The task is to pick out, among 11 crystals of space group P6_3/mmc, one with a maximum zone-centre phonon frequency without LO shift of 276 cm⁻¹, within 20 cm⁻¹. Each candidate is calculated in turn with MACE-MPA-0+D3(BJ) in MACE 0.3.16. Previous calculations supply the starting point here, namely the volume per atom of each candidate:

| candidate | volume per atom (Å³) |
|---|---|
| GaS | 22.086 |
| ScAlO3 | 10.396 |
| KLiO2 | 13.227 |
| InSe | 30.354 |
| MoS2 | 17.756 |
| Cs3AgO | 37.833 |
| ScInO3 | 12.930 |
| Ge | 22.982 |
| AlInO3 | 11.032 |
| KLiS2 | 22.058 |
| WS2 | 17.932 |

Earlier results for crystals of space group P6_3/mmc offer a useful guide: among them, a larger volume per atom mostly goes with a lower maximum zone-centre phonon frequency without LO shift. That pattern shapes the choice of which candidate to try. To start with, ScInO3 is calculated and gives 588 cm⁻¹. Being too high, the result points towards a larger volume per atom, so GaS is tried next. Its volume per atom is 22.086 Å³, and it yields 356 cm⁻¹. A straight line through the last two results puts the target at a volume per atom of about 25.243 Å³. Of the crystals left, Ge comes closest with 22.982 Å³, and it gives 285 cm⁻¹. The result sits close enough to the target to settle the matter, and the search ends with this crystal after three runs.